The task is to identify which of 13 crystals that contain selenium reaches a band gap of 0.891 eV within 0.050 eV. Calculations with PBE+D3(BJ) in CP2K treat one candidate at a time. The candidates and their known mean atomic mass are listed in the table below.

<table>
<tr><th>candidate</th><th>mean atomic mass (u)</th></tr>
<tr><td>Hg6Te3SeS2 (P31m)</td><td>144.12</td></tr>
<tr><td>Al4Te2SeS (P3m1)</td><td>59.27</td></tr>
<tr><td>In6Se5S (Cm)</td><td>92.99</td></tr>
<tr><td>Al4SeS3 (P3m1)</td><td>35.38</td></tr>
<tr><td>Cd2TeSe (R3m)</td><td>107.85</td></tr>
<tr><td>Cu2GeSe3 (Imm2)</td><td>72.77</td></tr>
<tr><td>AgSe (zinc blende)</td><td>93.42</td></tr>
<tr><td>CdHgTeSe (P3m1)</td><td>129.89</td></tr>
<tr><td>Bi4TeSe4O (Cm)</td><td>129.54</td></tr>
<tr><td>ZnHgTeSe (R3m)</td><td>118.14</td></tr>
<tr><td>Zn5TeSe4 (I-4m2)</td><td>77.04</td></tr>
<tr><td>Cd4TeSeS2 (Pm)</td><td>90.04</td></tr>
<tr><td>SrLi4Se2F2 (P4/mmm)</td><td>34.59</td></tr>
</table>

Among crystals that contain selenium, a higher mean atomic mass mostly goes with a smaller value of band gap, according to earlier results. The search makes use of this.

The first candidate is CdHgTeSe, with a band gap of 0.000 eV. To raise the value, the next candidate is Cu2GeSe3, with a lower mean atomic mass of 72.77 u. Its result is 0.000 eV. The result lies below the target. The search therefore moves to SrLi4Se2F2, whose mean atomic mass is lower at 34.59 u, and obtains 1.532 eV. A straight line through the last two results places the target at a mean atomic mass of about 50.56 u. Of the remaining candidates, Al4Te2SeS comes closest with 59.27 u, and it gives 0.904 eV. The search ends with Al4Te2SeS, whose value of 0.904 eV meets the target after four runs.